## Screening crystals that contain selenium by elastic constant C13

This section searches 13 crystals that contain selenium for an elastic constant C13 of 22 GPa within 1 GPa. Each candidate is calculated in turn with rev-vdW-DF2 in VASP. Previous calculations already determine the formation energy for every candidate, which the table summarises.

\begin{tabular}{lrr}
\hline
candidate & structure & formation energy (eV/atom) \\
\hline
PtSe2 & CdI2 type & -0.378 \\
Ni2SeS & P4mm & -0.301 \\
ZrSeS & P-3m1 & -1.361 \\
Al2TeSe & R3m & -0.526 \\
WSe2 & P6\_3/mmc & -0.551 \\
Sb4Se3 & R-3m & -0.193 \\
WSeS & P3m1 & -0.749 \\
Zr2Se3S & P-3m1 & -1.452 \\
Cd2TeSe & P4/mmm & -0.349 \\
ScSbSe3 & R3m & -0.982 \\
MoTeSe & P-6m2 & -0.442 \\
NbWSe2S2 & P3m1 & -0.885 \\
MoTeSe & P6\_3mc & -0.448 \\
\hline
\end{tabular}

Among crystals that contain selenium, a higher formation energy mostly goes with a higher elastic constant C13, according to earlier results. The search uses this to pick the next candidate. Our first calculation, for ScSbSe3, gives an elastic constant C13 of 18 GPa. The result is too low. A higher formation energy points to NbWSe2S2, with -0.885 eV/atom, and the calculation gives 11 GPa. For NbWSe2S2, the result departs from the target despite the rule of thumb. The formation energy alone does not determine the outcome. We continue with MoTeSe (P6_3mc), whose formation energy is higher at -0.448 eV/atom, because the last result is too low. This yields 13 GPa. This is too low, so we turn to a crystal with a higher formation energy: Sb4Se3, with -0.193 eV/atom, which gives 29 GPa. The last two results, joined by a straight line, point to a formation energy of about -0.305 eV/atom. Among the candidates left, Ni2SeS with -0.301 eV/atom is nearest, and its result is 22 GPa. The result matches the target within the tolerance, which identifies this crystal as the one sought.